Target: a mean nearest-neighbour distance of 1.956 Å for Si7Ge8Sn (F-43m), within 0.020 Å. Calculations with LDA in VASP 6.6.1 search over share of Ge replaced by C. Available settings for runs: 0, 12.5, 62.5, 87.5 and 100 %, and none in between.

Run one: 0 %, with 2.396 Å.

The first run used the extreme setting and gave a value that is too high, so only settings on one side remain. The next is 12.5 %, which gives 2.254 Å.

A straight line through the last two runs reaches the target at about 39 %. The nearest available setting, 62.5 %, gives 2.013 Å.

Not far enough yet. Continuing to 87.5 % gives 1.942 Å.

That is close enough to 1.956 Å, within tolerance, so no further run is made.

Interpolating between runs puts exactly 1.956 Å at about 82.6 %.